Goal: a volume per atom of 23.346 Å³ for Mo4Te5Se3 (Pm), within 0.070 Å³, by choosing the biaxial strain in the (001) plane. Method: rev-vdW-DF2, run in VASP 6.6.1. Runs are available only at -3, -2, -1 and 0 %.

The search starts at -1 %, which gives 23.135 Å³. At this point the value is too low. A known fact helps here: stretching a crystal usually gives it more volume. It points the search toward 0 %. The value for 0 % is 23.481 Å³. -1 % and 0 % are neighbouring settings. The target of 23.346 Å³ lies between their results. Neither result is within the tolerance. The closest run is 0 %, at 23.481 Å³. A straight line between the two results reaches the target at about -0.4 %.